Among 8 crystals of space group R-3m that contain cobalt, which one reaches a density of states near the Fermi level of 0.78 states/eV per atom, within 0.02 states/eV per atom? We calculate the density of states near the Fermi level with r2SCAN in the unnamed code, candidate by candidate. The atomic positions and cells had already been relaxed with PBE.

We already know the mean atomic mass of every candidate. It is listed below:

```
candidate   mean atomic mass (u)
CoRh                          81
Co3Ag3Sn2                     92
FeCo                          57
GaTlCo4Re2                   110
Co2Cu3                        62
Mn2Co4HgGe                    77
TiNbAl2Co4                    54
Fe3Co2                        57
```

Among crystals of space group R-3m that contain cobalt, a higher mean atomic mass mostly goes with a higher density of states near the Fermi level. Earlier results show this. It guides which candidate to try next. Starting with CoRh, we obtain 1.04 states/eV per atom. Too high. The next choice is FeCo, whose mean atomic mass is lower, at 57 u. Its result is 0.78 states/eV per atom. This is the crystal we were looking for. Its result matches the target, 0.78 states/eV per atom.